The task: find one of 8 crystals of space group Pnma whose effective electron mass is 0.261 mₑ, within 0.008 mₑ. We calculate candidates one by one with PBE in CP2K 2026.2.

We already know the band gap of every candidate from earlier calculations. Here they are.

| candidate | band gap (eV) |
|---|---|
| SrCaSn | 0.30 |
| SnAs2S4 | 0.68 |
| TlAgTe | 0.61 |
| CsSrBr3 | 4.36 |
| YF3 | 7.63 |
| PbAs2S4 | 0.76 |
| Al2GeO5 | 3.57 |
| GeAs2S4 | 0.72 |

Among crystals of space group Pnma, a larger band gap mostly goes with a larger effective electron mass, as earlier results show. This guides our next pick.

The search begins with CsSrBr3, at an effective electron mass of 0.354 mₑ. This is too high. So we pick a crystal with a smaller band gap: Al2GeO5, with 3.57 eV. It gives 0.398 mₑ. Against expectation, Al2GeO5 takes us further from the target. Other factors besides the band gap matter. We keep searching. We need a lower value, so we move to a smaller band gap. PbAs2S4 has 0.76 eV and gives 0.265 mₑ. This crystal fits the target of 0.261 mₑ. We end the search here.